A formation energy of -1.930 eV/atom, within 0.090 eV/atom, is sought among 12 crystals of space group Cmc2_1. For this purpose, the candidates are calculated individually with the unnamed plane-wave code at the r2SCAN+D3(BJ) level. Known values of the mean atomic mass are collected for every candidate in the table below.

```
candidate,mean atomic mass (u)
Ge2N2O,38
GaInO3,47
AsNF2,32
PNF2,21
B3Sb2P,51
Ag2SnSeS2,80
AlGaO3,29
Al2InN3,35
Ga2InN3,49
Ge2As2O,62
AlHO2,15
GaInSeS2,66
```

In earlier results for crystals of space group Cmc2_1, the mean atomic mass and the formation energy mostly increase together. This relation, limited to crystals of space group Cmc2_1, served as a guide in the search.

1. The calculation for Ge2As2O, chosen as the first candidate, gives -0.399 eV/atom.
2. Since the value is too high, the search moves to a lower mean atomic mass. For AsNF2, with 32 u, -1.089 eV/atom is obtained.
3. This result is too high, so a crystal with a lower mean atomic mass is taken next: AlHO2, with a mean atomic mass of 15 u. It gives -2.523 eV/atom.
4. Based on a straight line through the last two values, the target lies at a mean atomic mass of approximately 22 u. The closest candidate not yet calculated is PNF2, at 21 u, and its result is -1.948 eV/atom.

As this value lies within the tolerance of the target, the search among the crystals was concluded with this candidate.